Finding the biaxial strain in the (111) plane that gives CsHgF3 (cubic perovskite) a chosen mean nearest-neighbour distance

Using PBEsol in VASP 6.6.1, we look for the biaxial strain in the (111) plane that gives CsHgF3 (cubic perovskite) a mean nearest-neighbour distance of 2.4540 Å, within 0.0020 Å. We are restricted to the settings -3.6, -2.4, -1.2 and 0 %, since these are the only ones for which calculations can be run.

The search starts at 0 %, where the calculation gives 2.4792 Å. It helps here to recall that stretching a crystal usually moves its atoms apart. The value obtained so far is too high, so the next run uses -1.2 %, on the side this indicates, and yields 2.4669 Å. The last two runs, joined by a straight line, point to roughly -2.5 %. At -2.4 %, the nearest available setting, the result is 2.4552 Å. This lies within the tolerance of the target, so the search ends after three runs.